# The biaxial strain in the (001) plane at which InP3O9 (Cc) attains a prescribed band gap

Calculations with PBE+D3(BJ) in CP2K are used to find the biaxial strain in the (001) plane at which the band gap of InP3O9 (Cc) matches 4.34 eV, with a tolerance of 0.01 eV. The calculations were performed on crystal structures that had first been relaxed with PBE. Runs were possible at -0.8, 0, +0.8 and +1.6 % only, and the discussion below is confined to these settings.

As a starting point, the calculation at 0 % gives 4.29 eV.

The value lies below the target. To establish the direction of the dependence, the calculation is repeated at -0.8 %, where the result is 4.34 eV.

This lies within the tolerance, and the search therefore ends after two runs.